Searching crystals of space group Cm for a given maximum zone-centre phonon frequency without LO shift

Question: which of 11 crystals of space group Cm has a maximum zone-centre phonon frequency without LO shift of 322 cm⁻¹, within 20 cm⁻¹? The maximum zone-centre phonon frequency without LO shift is calculated with MACE-MPA-0 in MACE, one candidate at a time.

From earlier calculations, the candidates have the following mean nearest-neighbour distances:

```
candidate	mean nearest-neighbour distance (Å)
HfSnS4	2.48
La2Al6AuPt	2.64
MgZnSi2O6	1.77
B3AsP2	1.99
Sc4TiPN4	2.19
Al8Si3C3	2.13
Y2TaSbO8	2.02
Y2InBN4	1.83
Ir4SiGe3	2.48
Si5GePb2	2.48
Sc2GeSnO7	1.89
```

Since earlier results for crystals of space group Cm mostly pair a larger mean nearest-neighbour distance with a lower maximum zone-centre phonon frequency without LO shift, the search is guided by the mean nearest-neighbour distance.

The search starts with Ir4SiGe3, which gives 406 cm⁻¹. The result is above the target. A larger mean nearest-neighbour distance is needed, so La2Al6AuPt (2.64 Å) comes next and gives 334 cm⁻¹. With this result the target 322 cm⁻¹ is met, and this crystal is the answer.